Looking through crystals that contain antimony for the right volume per atom

The aim here is to find, among 11 crystals that contain antimony, one with a volume per atom of 13.249 Å³ to within 0.700 Å³. Each candidate gets its own SevenNet-l3i5 calculation in SevenNet, one after the other. Here is the mean atomic mass of each candidate, which we already know:

```json
[
  {"candidate": "TaNb3In2Ge4Sb2", "structure": "I4mm", "mean atomic mass (u)": 102},
  {"candidate": "NaSb", "structure": "P2_1/c", "mean atomic mass (u)": 72},
  {"candidate": "MnPtSb", "structure": "half-Heusler", "mean atomic mass (u)": 124},
  {"candidate": "Al3InSb3As", "structure": "R3m", "mean atomic mass (u)": 79},
  {"candidate": "Al2GaInSb2AsP", "structure": "Cm", "mean atomic mass (u)": 73},
  {"candidate": "LiSbSO", "structure": "R3m", "mean atomic mass (u)": 44},
  {"candidate": "BSbO4", "structure": "I4_1/amd", "mean atomic mass (u)": 33},
  {"candidate": "GaAlSb2", "structure": "P3m1", "mean atomic mass (u)": 85},
  {"candidate": "Ru3Sb", "structure": "Cu3Au type", "mean atomic mass (u)": 106},
  {"candidate": "Sr2NbSbO6", "structure": "P4/mmm", "mean atomic mass (u)": 49},
  {"candidate": "FeSbS", "structure": "P2_1/c", "mean atomic mass (u)": 70}
]
```

In earlier results for crystals that contain antimony, those with a higher mean atomic mass have tended to show a larger volume per atom, and we use that to choose the next candidate. Our first calculation, for Al3InSb3As, gives 30.077 Å³. To bring the value down to the target, we chose a crystal with a lower mean atomic mass, namely BSbO4 at 33 u. The result is 9.278 Å³. From the last two points, a straight line suggests a mean atomic mass of about 42 u. We picked LiSbSO, the closest remaining candidate at 44 u, and got 16.484 Å³. We are stopping the search at this point. Based on what we have computed and on the rule we followed, the wanted mean atomic mass lies somewhere between 33 u and 44 u. None of the candidates still untried sits in that interval. For the record, LiSbSO's value of 16.484 Å³ was the closest we got.